The aim is to find, among 15 crystals of two elements, a crystal whose minimum direct gap is 2.3 eV within 0.2 eV. We use AM05 in ABINIT 10.8.3 and calculate one candidate at a time. Structure relaxation had been done separately, with PBEsol.

Below, each candidate is shown with its mean atomic mass, which is known beforehand.

| candidate | structure | mean atomic mass (u) |
|---|---|---|
| TiO2 | I4_1/amd | 27 |
| SnO2 | P3_121 | 50 |
| Si3Ge | P-4m2 | 39 |
| GaP | wurtzite | 50 |
| SiO2 | rutile | 20 |
| BaO | NiAs type | 77 |
| HfO2 | P4_2/nmc | 70 |
| GaAs | wurtzite | 72 |
| TiO2 | P4_2/mnm | 27 |
| Na2S | antifluorite | 26 |
| CdSe | wurtzite | 96 |
| ZnSe | wurtzite | 72 |
| PbS | rock salt | 120 |
| ZnTe | P6_422 | 96 |
| Li2S | antifluorite | 15 |

The choice is guided by a trend seen in earlier results for crystals of two elements: a higher mean atomic mass mostly means a smaller minimum direct gap.

1. We start with Li2S, which gives 4.3 eV.
2. Too high, so we pick a higher mean atomic mass. For SnO2, with 50 u, we get 1.8 eV.
3. From the last two results, a linear estimate suggests a mean atomic mass of about 43 u. We take Si3Ge, the nearest remaining crystal at 39 u, and get 0.6 eV.
4. With Si3Ge, we moved away from the target, which the rule of thumb did not predict. The mean atomic mass alone does not decide the outcome. The search continues. Since the value is too low, we move to SiO2, which has a lower mean atomic mass (20 u). The result is 5.4 eV.
5. This is too high, so we go to a crystal with a higher mean atomic mass: TiO2 (I4_1/amd), whose mean atomic mass is 27 u. It gives 2.4 eV.

So this is the crystal that matches the target of 2.3 eV, and the search ends.